Matching a wanted lattice parameter c in Ga2CdAs2 (Cmmm) by changing the pressure

You want to know what pressure brings the lattice parameter c of Ga2CdAs2 (Cmmm) to 2.73 Å, give or take 0.01 Å. I find out with r2SCAN+D3(BJ) in the unnamed plane-wave code. I can run the calculations at 0, 2, 4 and 6 GPa and at no other settings.

The first result, at 4 GPa, is 2.69 Å.

So far the value comes out too low. I choose 0 GPa next because pressure usually shortens the lattice parameters, and it gives 2.73 Å. That result is close enough to 2.73 Å, and the search ends after two runs.